**Co4Si3Ge (R3): choosing the biaxial strain in the (0001) plane to obtain a given strain normal to the plane**

We seek the biaxial strain in the (0001) plane at which Co4Si3Ge (R3) attains a strain normal to the plane of -0.7 %, within 0.1 %, using r2SCAN calculations in VASP 6.6.1. Calculations are, however, available only at -1, -0.5, +0.5 and +1 %, so the answer must be drawn from these settings alone.

The first run, at -1 %, gives 0.8 %. +0.5 % is the setting taken next. The reasoning is straightforward: the value is at present too high, and a crystal that is stretched in a plane usually gets thinner across it. At +0.5 % the calculation gives -0.4 %. On a linear estimate, the target should be met at approximately +0.87 %. The closest setting on offer is +1 %, and there the result is -0.7 %. This falls within the tolerance, and the search concludes after three runs.